At which strain along [001] under uniaxial stress does the volume per atom of Al4Co2CuPt (P1) reach 12.75 Å³, within 0.01 Å³? Calculations with PBEsol in VASP 6.6.1 answer the question. Calculations are available only at -0.8, 0, +0.8 and +1.6 %.

At +0.8 %, the first calculation gives 12.83 Å³.

So far the value is too high. It is known that stretching a crystal usually gives it more volume, and this points to -0.8 % as the next setting. The calculation there gives 12.75 Å³. Since the value is now within the tolerance, no further runs are needed. The search took two runs in all.